For ZnSe (wurtzite), the aim is to locate the biaxial strain in the (0001) plane at which the minimum direct gap equals 2.39 eV within 0.01 eV. The runs below were done with HSE06@PBE in GPAW. Before these calculations, each structure was relaxed with PBEsol. For this question the available runs cover -0.75, 0, +0.75 and +1.5 % only.

At 0 %, the starting point, the calculation yields 2.41 eV. That is above the target, but one run alone does not reveal the direction to take. A second run at +1.5 % yields 2.32 eV.

As the target sits between the results at 0 % and +1.5 %, the next calculation uses +0.75 % from within that range, with the result 2.39 eV. The value is close enough to the target of 2.39 eV, which ends the search after three runs.